# Picking a crystal by its lattice parameter a among crystals with the half-Heusler structure

Here's the question. We have 15 crystals with the half-Heusler structure. Which one has a lattice parameter a of 6.11 Å, within 0.06 Å? We calculate the lattice parameter a with PET-OMAD-S in UPET 0.3.1, one candidate at a time.

Here's the mean atomic mass of each candidate. That part is known already.

```
candidate	mean atomic mass (u)
YPtBi	164
MgCuSb	70
LiZnN	29
TiCoSb	76
YPtSb	135
HfFeSe	104
ZrPtGe	120
CdAgSb	114
MgAgSb	85
HfNiSn	119
YNiSb	90
RuWSi	104
HfNF	70
TiPdSi	61
LuHgSn	165
```

For crystals with the half-Heusler structure, a higher mean atomic mass mostly goes with a larger lattice parameter a. That is what earlier results show. So it guides our choice.

1. Let's begin with LuHgSn. We get 6.78 Å.
2. Above target. Next is ZrPtGe, whose mean atomic mass is lower, at 120 u. We get 6.13 Å.

This crystal fits. The search ends here.